We want to find, among 12 crystals of space group R-3m, one with a band gap of 3.6 eV give or take 0.2 eV. Each candidate is calculated in turn using GPAW with HSE06@PBE. Structure relaxation was done in an earlier step, using PBEsol.

The table below lists the mean atomic mass of each candidate, which is already known.

```
candidate	mean atomic mass (u)
CaCdF4	38.08
K3Au3Sb2	118.97
NaTlF2	66.34
KYO2	40.00
Na3LiNb4N8	34.97
In2BrCl	86.25
SrCdF4	46.00
BaCdF4	54.29
NaSbTe2	99.99
Cs4HfPbCl12	74.60
MgPbSe2	97.36
K2CdSe2O6	40.41
```

The search draws on a trend seen in earlier results for crystals of space group R-3m: a higher mean atomic mass mostly comes with a smaller band gap.

For NaSbTe2, the first candidate, we get 1.2 eV. Since we fell short, the next choice is Cs4HfPbCl12, with a lower mean atomic mass of 74.60 u. Its result is 2.9 eV. Going by a straight line through the last two points, the target should sit at a mean atomic mass of about 64.15 u. The best match still available is NaTlF2, with 66.34 u. Its result is 3.3 eV. Drawing a straight line through the two latest results, we expect the target near a mean atomic mass of 60.15 u. The closest remaining candidate is BaCdF4 (54.29 u), which gives 5.9 eV. The search ends here without a match. Based on the results so far and the rule that guided the search, the wanted crystal should have a mean atomic mass between 54.29 u and 66.34 u, but none of the untried candidates falls in that range. The closest result came from NaTlF2, at 3.3 eV.